**Selecting among crystals that contain lithium by mean nearest-neighbour distance**

We look for a crystal with a mean nearest-neighbour distance of 2.513 Å, within 0.050 Å, among 12 crystals that contain lithium. Candidates are calculated one at a time with PET-MAD-S 1.6, using UPET. Below is a table of the candidates and their known mean atomic mass.

| candidate | structure | mean atomic mass (u) |
|---|---|---|
| Li3Pb | Fm-3m | 57.0 |
| LiCdCu2 | P6_3/mmc | 61.6 |
| Li2VCo3O8 | R-3m | 26.4 |
| Cs2LiLaCl6 | P4/mmm | 62.4 |
| Li4NCl | R-3m | 12.9 |
| LiTiS2 | P-3m1 | 29.7 |
| LiGeBO4 | I-4 | 22.1 |
| LiAu2Sb2 | I4/mmm | 128.9 |
| LiI | rock salt | 66.9 |
| Li7Ag2N3 | R-3m | 25.5 |
| LiAlGeO4 | I-4 | 24.4 |
| LiAl | WC type | 17.0 |

Among crystals that contain lithium, a higher mean atomic mass has mostly gone together with a larger mean nearest-neighbour distance in earlier results, and the search uses this to choose the next candidate.

A first calculation for LiAlGeO4 gives a mean nearest-neighbour distance of 1.796 Å. This is too low, so the next candidate has a higher mean atomic mass: LiI, whose mean atomic mass is 66.9 u. It gives 2.994 Å. A linear estimate puts the target at a mean atomic mass of about 49.8 u. Of the remaining crystals, Li3Pb comes closest with 57.0 u, and its calculation gives 2.883 Å. From the last two results, a straight line reaches the target at a mean atomic mass of roughly 24.0 u. The remaining candidate closest to this is Li7Ag2N3, at 25.5 u, and it gives 2.047 Å. A straight line through the last two results puts the target at a mean atomic mass of about 43.1 u. Of the candidates left, LiTiS2 comes nearest, at 29.7 u, and it gives 2.491 Å. This crystal meets the requirement, and the search ends here.